Target: a bulk modulus of 65 GPa, within 1 GPa, among 12 crystals of space group Imm2 that contain phosphorus. Each candidate is calculated separately with PET-OMAD-S+D3(BJ) in UPET. We already have the formation energy for all candidates from earlier calculations:

<table>
<tr><th>candidate</th><th>formation energy (eV/atom)</th></tr>
<tr><td>In5As2P3</td><td>-0.14</td></tr>
<tr><td>Ga5As2P3</td><td>-0.33</td></tr>
<tr><td>Al6GaAs6P</td><td>-0.36</td></tr>
<tr><td>Al3AsP2</td><td>-0.46</td></tr>
<tr><td>In3AsP2</td><td>-0.14</td></tr>
<tr><td>AlGaInP3</td><td>-0.33</td></tr>
<tr><td>Al5As2P3</td><td>-0.45</td></tr>
<tr><td>Al3SbAsP</td><td>-0.26</td></tr>
<tr><td>Al4GaP5</td><td>-0.48</td></tr>
<tr><td>Ga5As3P2</td><td>-0.31</td></tr>
<tr><td>Al4B4SbAsP6</td><td>-0.10</td></tr>
<tr><td>In3SbAsP</td><td>-0.06</td></tr>
</table>

Guide for the choice: in earlier results for crystals of space group Imm2 that contain phosphorus, those with a higher formation energy mostly have a lower bulk modulus. First candidate: Ga5As2P3. Its bulk modulus comes out at 78 GPa. Too high. Going to a higher formation energy, I picked In3AsP2 (-0.14 eV/atom), which gives 66 GPa. This result fits, so this crystal is the answer and the search ends.